### Which value of the pressure brings YSb (rock salt) to the wanted density

My goal was a density of 5.873 g/cm³ for YSb (rock salt), within 0.020 g/cm³, by adjusting the pressure. I did the calculations in GPAW 26.7.0 at the r2SCAN level. The settings available to me are 0, 1.5, 3 and 4.5 GPa, and nothing in between.

I started at 1.5 GPa and got 5.996 g/cm³.

The value so far was too high. Since pressure raises the density, I knew which side to go to, and the next run at 0 GPa gave 5.864 g/cm³. This is close enough to 5.873 g/cm³, and the search ended with that run.